This section identifies which of 11 crystals of space group R3m reaches a minimum direct gap of 0.59 eV to within 0.05 eV. Each candidate is calculated in turn with rev-vdW-DF2 in CP2K. The calculations start from structures previously relaxed with PBE+D3(BJ). The candidates and their known mean atomic mass are as follows.

```
candidate    mean atomic mass (u)
BiSb3Te3Se3                   119
MoSe2                          85
In2PI                          97
Ga2SeS                         63
InSe                           97
Bi3SbTe3Se3                   137
GaSe                           74
ScSbTe3                       110
W4SeS7                         87
In2PCl                         74
Zn2PI                          72
```

The choice of candidates follows a trend from earlier results for crystals of space group R3m: a higher mean atomic mass mostly comes with a smaller minimum direct gap.

In2PCl is calculated first and gives a minimum direct gap of 1.17 eV.

To lower the result, we select In2PI, with a higher mean atomic mass of 97 u. Its value is 1.18 eV.

With In2PI, the result departs further from the target, contrary to expectation. Factors other than the mean atomic mass therefore matter, and we continue. Since the result exceeds the target, the next candidate has a higher mean atomic mass. This is BiSb3Te3Se3 (119 u), which gives 0.27 eV.

Linear estimation from the last two results points to a mean atomic mass of about 111 u. We take ScSbTe3, whose mean atomic mass of 110 u is the closest available, and obtain 0.62 eV.

This matches the target of 0.59 eV, so the search ends with this crystal.